Which of 9 crystals of space group P3m1 that contain sulfur has an effective hole mass of 0.47 mₑ within 0.01 mₑ? To answer this, candidates were calculated one after another using r2SCAN as implemented in the unnamed plane-wave code.

The minimum direct gap of each candidate, as known from earlier calculations, is listed in the table below.

| candidate | minimum direct gap (eV) |
|---|---|
| Mg4TeSe2S | 2.24 |
| MgCd5Se3S3 | 1.23 |
| Zn3Te2S | 0.86 |
| Zn3HgSeS3 | 1.26 |
| Zn3TeS2 | 0.77 |
| Pb4TeSe2S | 1.36 |
| Mg2Zn2SeS3 | 2.45 |
| Zn5CdTe5S | 0.67 |
| Zn3CdSe2S2 | 1.83 |

Among crystals of space group P3m1 that contain sulfur, a larger minimum direct gap has in earlier results mostly gone with a larger effective hole mass. The selection of candidates was guided accordingly. The calculation for Zn3Te2S, the first candidate, gives 0.25 mₑ. Being below the target, this result points to a larger minimum direct gap. Mg2Zn2SeS3, with 2.45 eV, was therefore calculated next and gives 0.47 mₑ. The search thus ends with this crystal, whose value agrees with the target of 0.47 mₑ within the tolerance.